**PbS (rock salt): adjusting volume per atom to reach a set band gap**

The question was at which volume per atom the band gap of PbS (rock salt) reaches 0.86 eV, within 0.02 eV. We answered it with BLYP calculations in the unnamed code. Runs were only possible at 26.086, 27.767, 29.503 and 30.082 Å³.

We started at 29.503 Å³, which gave 0.82 eV.

Because the value was too low and one run gave no direction, we made a second run at 27.767 Å³. It came out at 0.68 eV.

A linear estimate from the last two runs gave about 30.00 Å³. At 30.082 Å³, the nearest available setting, the result was 0.86 eV.

The value was within the tolerance, so we stopped after three runs.